Using r2SCAN in the unnamed code, we calculate the basal-plane product of resistivity and mean free path of 12 crystals of space group P-4m2 one by one until a value of 8.0 ×10⁻¹⁶ Ω m², within 0.3 ×10⁻¹⁶ Ω m², is found. The table below lists the volume per atom of each candidate, as known from earlier calculations.

```
candidate,volume per atom (Å³)
In2Au2SnSb,24.9
Zr2CuSb3,22.2
MoSiC2,11.7
VWC2,12.1
WSiC2,11.8
In2Cu2SnSb,21.8
In2Ag2SnSb,25.1
Zr2AlSb3,22.7
NbSiC2,12.4
Zr2PdSb3,22.5
Zr2GaSb3,22.6
WGeC2,12.8
```

Earlier results for crystals of space group P-4m2 show that those with a larger volume per atom mostly have a larger basal-plane product of resistivity and mean free path. We use this to guide the choice among the candidates.

Our first calculation is for In2Cu2SnSb, and the result is 13.0 ×10⁻¹⁶ Ω m². Too high. Following the rule of thumb, we move to a smaller volume per atom and calculate WGeC2 (12.8 Å³), which gives 7.8 ×10⁻¹⁶ Ω m². This is close enough to the target of 8.0 ×10⁻¹⁶ Ω m², so this is the crystal we set out to find.